The task is to find, among 16 crystals of three elements, one whose elastic constant C11 is 168.3 GPa within 20.0 GPa. Calculations use revPBE in SIESTA 5.4.2, one crystal at a time. Known volume per atom of the candidates, from earlier calculations, is listed below.

```
candidate,structure,volume per atom (Å³)
ZnSiN2,P3m1,10.969
CaSiO3,cubic perovskite,9.629
MgCd3Se4,P3m1,30.524
YIn2N3,P-3m1,13.964
K4HgAs2,R-3m,39.344
ZrHfN2,P4/mmm,12.128
ScInN2,P-4m2,15.739
GaInSb2,P3m1,34.602
TiNbC2,P4/mmm,10.916
ScInN2,R-3m,12.560
AlMoN2,P-3m1,9.457
InBP2,P-4m2,18.601
NbSF2,P4/mmm,20.095
SnSiO3,cubic perovskite,10.446
YSc2N3,P-3m1,12.785
ScGaO3,cubic perovskite,13.780
```

Earlier results show a pattern for crystals of three elements. Those with a larger volume per atom mostly have a lower elastic constant C11, which guides the next pick.

Calculated first, ScInN2 (P-4m2) has an elastic constant C11 of 204.8 GPa. Too high, so next is InBP2, with its larger volume per atom (18.601 Å³). It comes out at 162.5 GPa. The result for InBP2, 162.5 GPa, is within tolerance. In all, two runs.